At which thickness of a film with (110) faces does the band gap of AlAgTe2 (I-42d) come to 1.336 eV, within 0.010 eV? I answered this with LDA calculations in the unnamed code. The available settings are 6.6, 8.8, 11 and 13.2 Å. No runs are possible between or beyond these values.

The first run, at 11 Å, gave 1.361 eV. The value is too high, and one run alone does not show the direction. A second run at 6.6 Å gave 0.598 eV. Since the target falls between the runs at 6.6 Å and 11 Å, I chose 8.8 Å, between the two. It gave 1.336 eV. Since this lies within the tolerance, no further runs were needed. The search took three runs in total.